Which biaxial strain in the (001) plane brings the band gap of KLaZr2O6 (I-42m) to 3.629 eV? We accept results within 0.020 eV. Each run is done with VASP at the revTPSS level. The crystal structures were relaxed beforehand with PBE. Runs are only possible at -0.8, 0, +0.8 and +1.6 %.

At 0 %, the first calculation gives 3.753 eV. This is too high. One run does not show which way to go, so we try −0.8 % next. It gives 3.843 eV.

The last two runs suggest, by a straight line, a setting of about +1.10 %. The closest we can use is +0.8 %. It gives 3.665 eV. The last step went the right way but not far enough. The next run is further on, at +1.6 %. It gives 3.582 eV. The search ends without a match. The target, 3.629 eV, falls between the results for the neighbouring settings +0.8 % and +1.6 %. Both miss it by more than the tolerance. +0.8 % comes closest, at 3.665 eV. Interpolating linearly gives about +1.15 %.